For Li2O (Pnma), the thickness of a film with (001) faces is varied until the minimum direct gap is within 0.02 eV of 2.31 eV. The runs use rev-vdW-DF2 in CP2K. Geometries come from a prior relaxation with HSE06. The available settings are limited to 5.8, 8.7, 11.7 and 14.6 Å.

A first run at 8.7 Å yields 2.54 eV. Since the result is too high and the direction of change is unknown from one point, a run at 14.6 Å is added. It yields 2.62 eV. Since the last step moved the value away from the target, the next setting is 5.8 Å, on the opposite side. The result is 2.30 eV. The value falls inside the tolerance, which ends the search.

All runs are summarised below in order of execution.

```
thickness (Å)  minimum direct gap (eV)
8.7                               2.54
14.6                              2.62
5.8                               2.30
```